# Identification of a crystal with a given effective hole mass among crystals of two elements

Calculations with PBE+D4 in CP2K are used to find, among 12 crystals of two elements, one with an effective hole mass of 0.643 mₑ within 0.040 mₑ. Each calculation treats a single candidate.

From earlier calculations, the band gap of the candidates is as follows.

| candidate | band gap (eV) |
|---|---|
| SiO2 (rutile) | 5.205 |
| BAs (zinc blende) | 1.227 |
| CdSe (wurtzite) | 0.601 |
| RbH (rock salt) | 2.914 |
| SeS2 (C2) | 1.197 |
| CdSe (zinc blende) | 0.555 |
| CsH (rock salt) | 2.277 |
| Li2Te (antifluorite) | 2.420 |
| Li2S (antifluorite) | 3.367 |
| GaP (R-3m) | 0.830 |
| Al2Se3 (R3) | 1.089 |
| InP (wurtzite) | 0.607 |

Among crystals of two elements, a larger band gap has mostly gone with a larger effective hole mass in earlier results, and the choice is made accordingly.

The search begins with RbH. Its effective hole mass is 0.909 mₑ.

Being above the target, the result points to a crystal with a smaller band gap. For CsH, with 2.277 eV, the calculation gives 0.668 mₑ.

The crystal sought has thereby been found, after two runs in total.